rev-vdW-DF2 calculations in VASP locate the biaxial strain in the (0001) plane that gives Ge2BiSbTe5 (R3m) a mean nearest-neighbour distance of 2.961 Å, within 0.001 Å. We can run calculations only at -1.5, -1, -0.5 and 0 %.

A first calculation at −1.5 % returns 2.959 Å. The current result is too low, and stretching a crystal usually moves its atoms apart. The search therefore tries −1 % next and obtains 2.964 Å. The available settings do not include one that hits the target. Settings −1.5 % and −1 % are adjacent and their results enclose 2.961 Å, but both miss the tolerance. Setting −1.5 % gives the closer value, 2.959 Å. A straight line through the two results crosses the target at about −1.30 %.